Selecting among crystals of space group Pmm2 by their mean nearest-neighbour distances

Using UPET 0.3.1 at the PET-MAD-S 1.6 level, I search 14 crystals of space group Pmm2 for a mean nearest-neighbour distance of 2.933 Å, with a tolerance of 0.040 Å, calculating one candidate at a time. I use the known mean atomic mass of the candidates, given below, to guide the search.

| candidate | mean atomic mass (u) |
|---|---|
| Hf3TiO8 | 59.28 |
| BaSrTi2O6 | 41.67 |
| ZrNbSiGe | 71.21 |
| LuZrNbAl | 96.52 |
| AlGaBiSb | 106.86 |
| Ti2Mo2CN3 | 42.71 |
| Ti3NiSi4 | 39.33 |
| Zn2Cd4PdPt | 110.24 |
| Ga2InSbAsP | 80.32 |
| Cs2Pb2I3Cl3 | 116.73 |
| InAg6Bi | 121.38 |
| GaSbAsP | 74.34 |
| AlGa3SbAs3 | 72.83 |
| HfTaNb2Si4 | 82.20 |

Earlier results for crystals of space group Pmm2 show that those with a higher mean atomic mass mostly have a larger mean nearest-neighbour distance. I use this trend to guide the choice of the next candidate. For the first candidate, AlGaBiSb, the calculation gives 2.698 Å. The value lies below the target, so I select InAg6Bi, with a higher mean atomic mass of 121.38 u. I find 2.943 Å. I therefore take this crystal as the one I was looking for, since its result meets the target within the tolerance. In total I made two runs.